We calculate the formation energy of 14 crystals that contain hafnium one by one with PBE in SIESTA 5.4.2 until one reaches -2.714 eV/atom within 0.090 eV/atom. The following table gives the known mean atomic mass for each candidate.

```
candidate           mean atomic mass (u)
Hf2SiGeO8 (I-4)                     48.8
Rb2HfCdS4 (P-6m2)                   73.8
Ca2HfSnO6 (P4/mmm)                  47.3
ZrHf2RuN4 (Pmmm)                    75.7
ZrHf2MoO8 (P2)                      56.0
ZrHfSiGeO8 (I-4)                    41.5
HfNbC2 (Imma)                       73.9
HfNbGe2O8 (C222)                    45.4
Zr2HfNbO8 (Pmm2)                    48.5
HfMo2N3 (P-6m2)                     68.7
HfSnPb2O6 (I4/m)                    80.8
HfTiV2O8 (Pm)                       38.0
Zr3HfS8 (Pmm2)                      59.1
BaSrHfSnO6 (I-4)                    61.8
```

Earlier results for crystals that contain hafnium show that those with a higher mean atomic mass mostly have a higher formation energy, and this guides the choice. We start with HfTiV2O8, which gives -2.805 eV/atom. To bring the value up, we take ZrHfSiGeO8, a crystal with a higher mean atomic mass of 41.5 u. The result is -2.763 eV/atom. This crystal is the one the search looks for, so it ends here.